Matching a required maximum zone-centre phonon frequency without LO shift within a set of crystals of three elements

Among 12 crystals of three elements, the search looks for one with a maximum zone-centre phonon frequency without LO shift of 328.72 cm⁻¹, within 10.00 cm⁻¹. Each candidate is calculated separately with PBE+D3(BJ) in VASP 6.6.1. The following table lists the mean nearest-neighbour distance for each candidate, taken from earlier calculations.

```
candidate  structure  mean nearest-neighbour distance (Å)
Pt3Se4S2        C2/m                                2.457
LuIO          P4/nmm                                2.556
SbOF            Pnma                                2.016
KNaF2           R-3m                                2.446
ZrHf2S6        P-3m1                                2.543
CdGeBr6           R3                                2.551
ZrHf2S6         C2/m                                2.537
HfTiS4         P-3m1                                2.477
Bi2Te2S          R3m                                2.971
TiPbBr6           R3                                2.581
LiAsBr4         R-3m                                2.722
ZrPtSe4        P-3m1                                2.602
```

The choice of candidate follows a trend from earlier results for crystals of three elements: where the mean nearest-neighbour distance is larger, the maximum zone-centre phonon frequency without LO shift is mostly lower. The first run, for ZrPtSe4, yields a maximum zone-centre phonon frequency without LO shift of 259.18 cm⁻¹. The result lies below the target. Next is HfTiS4, whose mean nearest-neighbour distance of 2.477 Å is smaller, and the calculation gives 358.47 cm⁻¹. Linear estimate from the last two results: a mean nearest-neighbour distance of about 2.514 Å. Nearest candidate left: ZrHf2S6 (C2/m), with 2.537 Å, giving 329.45 cm⁻¹. This crystal meets the target of 328.72 cm⁻¹, found after three runs.